## Finding the right biaxial strain in the (10-10) plane for the density of ZrBeSi (P6_3/mmc)

To find the biaxial strain in the (10-10) plane at which ZrBeSi (P6_3/mmc) has a density of 4.91 g/cm³ (within 0.01 g/cm³), I did a series of WC runs with GPAW. We can run at -1.5, -0.75, 0, +0.75 and +1.5 %, but not at anything in between or beyond those.

To begin with I did a run at 0 % and got 4.97 g/cm³.
So far the value had come out too high. As stretching a crystal usually lowers its density, the sensible next step was +0.75 %, and that run gave 4.91 g/cm³.
That falls within the tolerance, so no further runs were needed.